Calculations with PET-OMat-S in UPET 0.3.1 were used to determine the biaxial strain in the (001) plane for which Cd2SeS (P-4m2) reaches a volume per atom of 28.589 Å³, within 0.030 Å³. Calculations are available only at 0, +1.5, +3 and +4.5 %, so the answer is limited to these settings.

Starting at 0 %, we obtain 27.973 Å³.
So far the result is too low. Because stretching a crystal usually gives it more volume, the search continued with +1.5 % and obtained 28.209 Å³.
A linear estimate from the last two runs points to about +3.9 %. We used +4.5 %, as near to this as possible, and found 28.585 Å³.
The target, 28.589 Å³, is thus reached within the tolerance after three runs, and the search ends.

Taken together, the runs described above are shown in the table below in the sequence in which they were done.

```
strain (%)  volume per atom (Å³)
0                         27.973
1.5                       28.209
4.5                       28.585
```